Tuning the volume per atom of SnSb2Te4 (R-3m) by strain along [1-100] under uniaxial stress

Calculations (rev-vdW-DF2, VASP) are used to find at which strain along [1-100] under uniaxial stress the volume per atom of SnSb2Te4 (R-3m) equals 32.77 Å³, to within 0.02 Å³. Calculations can be carried out at -1.5, -0.75, 0, +0.75 and +1.5 % and at no other settings.

At 0 %, 32.60 Å³ is obtained.

Result so far: too low. It is known that stretching a crystal usually gives it more volume. Accordingly, +0.75 % was run next and gave 32.69 Å³.

The linear estimate is about +1.42 %. Nearest setting: +1.5 %. Result: 32.76 Å³.

The value is within the tolerance, and the search was stopped here, after three runs.